We have 14 crystals that contain tellurium to choose from. We want one with a density of 6.636 g/cm³, give or take 0.100 g/cm³. Each candidate is calculated in turn with MACE-MPA-0 in MACE 0.3.16.

For each candidate we already know the mean atomic mass. The table lists it.

```
candidate      structure  mean atomic mass (u)
CaCu2GeTe4          Aem2                    94
Ba4Ge2Te3Se4S         Pm                   102
Sn4Te2SeS5            Cm                    81
Cs2K3NaTeO2        P-4m2                    63
TlCuTe2            P-4m2                   131
Ge4Te2SeS           C2/m                    82
Cd2TeSe            P-4m2                   108
PtTeSe              P3m1                   134
Mn2TeSe             P3m1                    79
Ge2Sb2Te3S2           Cm                    93
CdPb3Te4          I4/mmm                   156
Cd4TeSe3              Cm                   102
TeSe3               Cmmm                    91
Ge3PbTe4            Cmmm                   117
```

Earlier results for crystals that contain tellurium show that those with a higher mean atomic mass mostly have a higher density. We use this to guide the choice.

Our first calculation is for CdPb3Te4. It gives 7.634 g/cm³. Too high. The next candidate should have a lower mean atomic mass. We choose PtTeSe, whose mean atomic mass is 134 u, and get 9.309 g/cm³. The rule of thumb fails for PtTeSe. Its result is further from the target. Other things matter besides the mean atomic mass. We go on. We are above the target. So we look for a lower mean atomic mass. TeSe3, at 91 u, gives 5.917 g/cm³. Too low. The next candidate should have a higher mean atomic mass. We choose Ba4Ge2Te3Se4S, whose mean atomic mass is 102 u, and get 4.910 g/cm³. Ba4Ge2Te3Se4S moved us away from the target. The mean atomic mass alone does not decide the result. The search continues. We are below the target. So we look for a higher mean atomic mass. TlCuTe2, at 131 u, gives 6.682 g/cm³. It meets the target within the tolerance. We have found our crystal.